## Finding the share of Si replaced by Ge that gives RuSi (P2_13) a chosen volume per atom

At what share of Si replaced by Ge does the volume per atom of RuSi (P2_13) reach 12.856 Å³, to within 0.060 Å³? We answer this with calculations using HSE06 in the unnamed code. We can carry out runs at 0, 25, 50, 87.5 and 100 % and at no other settings.

Starting at 50 %, we find 13.453 Å³.

This is too high, and a single run does not tell us which way to go. A second run at 0 % gives 12.844 Å³.

That is close enough to the target of 12.856 Å³, so we stop.